We search 10 films that contain carbon for a work function of 4.22 eV, within 0.04 eV, running PBE in Quantum ESPRESSO 7.5 for one candidate at a time.

From earlier calculations, the mean nearest-neighbour distance of each candidate is already known:

```
candidate       crystal structure                     film  mean nearest-neighbour distance (Å)
Ta3CN2(010)                  Amm2                    9.2 Å                                 2.05
Hf3TiC2N2(110)               P4mm                    6.8 Å                                 2.18
TaMoCN(11-20)                P3m1                    7.3 Å                                 2.09
NbWCN(11-20)                 P3m1                    8.8 Å                                 2.13
TaC(001)                        –  11 Å, Ta at the surface                                 2.19
TaNb2CN2(001)                Immm                   18.9 Å                                 2.16
ZrHf2MoC4(010)               C2/m                    4.9 Å                                 2.16
ZrTa2C3(010)                 Pmmn                    6.8 Å                                 2.20
Zr2CO(10-10)                 R-3m                    5.7 Å                                 2.13
TiTaAlC(11-20)                R3m                    9.2 Å                                 2.27
```

Among films that contain carbon, a larger mean nearest-neighbour distance has mostly gone with a smaller work function in earlier results, and this guides which candidate we try.

First up is ZrTa2C3(010), which gives 3.42 eV. The result is below the target, which points to a crystal with a smaller mean nearest-neighbour distance. For TaMoCN(11-20), with a mean nearest-neighbour distance of 2.09 Å, the value obtained is 3.85 eV. Because the result is too low, Ta3CN2(010) is calculated next. Its mean nearest-neighbour distance of 2.05 Å is smaller, and it yields 4.45 eV. The search comes up empty this time. Every result so far, together with the rule we followed, points to a mean nearest-neighbour distance between 2.05 Å and 2.09 Å for the wanted crystal. Yet no untried candidate has a value in that window. Ta3CN2(010) came closest, with 4.45 eV.